On the dependence of the maximum zone-centre phonon frequency without LO shift of Si7Ge (P-43m) on biaxial strain in the (001) plane

This section determines the biaxial strain in the (001) plane at which Si7Ge (P-43m) attains a maximum zone-centre phonon frequency without LO shift of 514.9 cm⁻¹, within 0.8 cm⁻¹, using PBEsol calculations carried out in GPAW 26.7.0. Calculations are available at -2.25, -1.5, -0.75 and 0 % and at no other settings.

The search opens with a run at -0.75 %, which gives 503.8 cm⁻¹. With only one value, and that one below the target, the direction of the next step is not yet known. A run at -1.5 % is therefore added, giving 509.5 cm⁻¹.

According to a straight line through the two most recent results, the target lies at about -2.21 %. Since the nearest setting available is -2.25 %, the next run is made there and gives 514.4 cm⁻¹. This lies within the tolerance of the target, and the search ends after three runs.

Gathered here, in the order of their execution, are all the runs described in this section.

<table>
<tr><th>strain (%)</th><th>max. phonon at Γ, no LO shift (cm⁻¹)</th></tr>
<tr><td>-0.75</td><td>503.8</td></tr>
<tr><td>-1.5</td><td>509.5</td></tr>
<tr><td>-2.25</td><td>514.4</td></tr>
</table>